The question for ZrPCl (P3m1) is at which biaxial strain in the (0001) plane its density reaches 3.96 g/cm³, within 0.01 g/cm³. I am answering it with PBE+D3(BJ) calculations in VASP. I can only run calculations at the following settings: -2.4, -1.2, 0, +1.2 and +2.4 %.

I started at 0 %, which gives 3.81 g/cm³. The value so far was too low. Since stretching a crystal usually lowers its density, I moved to -1.2 %, on the side this points to, and obtained 3.88 g/cm³. Fitting a line to the last two runs puts the target at about -2.6 %, so I went to -2.4 % as the nearest setting. It gives 3.96 g/cm³. Since this is within the tolerance, no further runs were needed.